At which biaxial strain in the (001) plane does the maximum zone-centre phonon frequency without LO shift of SnTe (rock salt) come to 31.65 cm⁻¹, within 1.00 cm⁻¹? Calculations with WC, run in SIESTA 5.4.2, are used to answer this. Calculations are possible at -2, -1, 0, +1 and +2 % and at no other setting.

The search begins at +1 %, which gives 34.33 cm⁻¹. The value is too high, and the direction to go is not yet clear. A second run at -1 % gives 54.21 cm⁻¹. The direction was wrong. A run on the other side, at +2 %, gives 31.08 cm⁻¹. The target of 31.65 cm⁻¹ is met within the tolerance. The search is complete after three runs.